Calculations with SevenNet-l3i5 in SevenNet were used to determine at which share of Sn replaced by Ge the mean nearest-neighbour distance of Ca3SnO (Pm-3m) comes to 2.576 Å, within 0.003 Å. Runs are available at 0, 33.3, 66.7 and 100 % and at no other settings, which means the setting in question can only be one of these.

The search begins at 33.3 %, where the result is 2.604 Å. As the result is too high and the direction of change is not yet known, the next run is placed at 0 %, which yields 2.626 Å. A linear estimate from the last two results places the target near 76 %. The closest setting available is 66.7 %, where the value is 2.581 Å. The result moved toward the target without reaching it, so the search goes on to 100 %, where the value is 2.566 Å. No available setting met the tolerance. The target 2.576 Å lies between the results for 66.7 % and 100 %, which are neighbours among the settings, but neither came close enough. The nearer of the two is 66.7 %, at 2.581 Å, and a straight line between the two results reaches the target at about 78 %.